Finding a crystal with a target mean nearest-neighbour distance among crystals of space group I4/mmm

Which of 12 crystals of space group I4/mmm has a mean nearest-neighbour distance of 2.2230 Å, within 0.0200 Å? We answer this by calculating the mean nearest-neighbour distance with PBEsol in GPAW, one candidate after the other. The table below lists the mean atomic mass of each candidate, which is already known.

| candidate | mean atomic mass (u) |
|---|---|
| BaPt2B2 | 110 |
| TiAl2W | 71 |
| TiGa5Cu2 | 65 |
| Mg2CdO3 | 35 |
| CdPb2SeS2 | 112 |
| Ba2HgH6 | 53 |
| Si2Pb | 88 |
| TlCu2Se2 | 98 |
| CoPtMo2 | 111 |
| VBe12 | 12 |
| Al2Os | 81 |
| BaCo2As2 | 81 |

For crystals of space group I4/mmm, earlier results suggest that the mean nearest-neighbour distance is mostly larger when the mean atomic mass is higher. The choice of candidates follows this trend.

We start with TiGa5Cu2, which gives 2.6218 Å. The result is above the target. We move to a crystal with a lower mean atomic mass, VBe12 at 12 u, and obtain 2.1494 Å. The result is below the target. We move to a crystal with a higher mean atomic mass, Mg2CdO3 at 35 u, and obtain 2.1134 Å. Against the rule of thumb, Mg2CdO3 takes us further from the target. Clearly other factors matter besides the mean atomic mass, so the search continues. Since the value is too low, we pick Ba2HgH6, whose mean atomic mass is higher at 53 u. The calculation gives 2.2324 Å. This crystal therefore meets the target of 2.2230 Å, and the search is complete after four runs.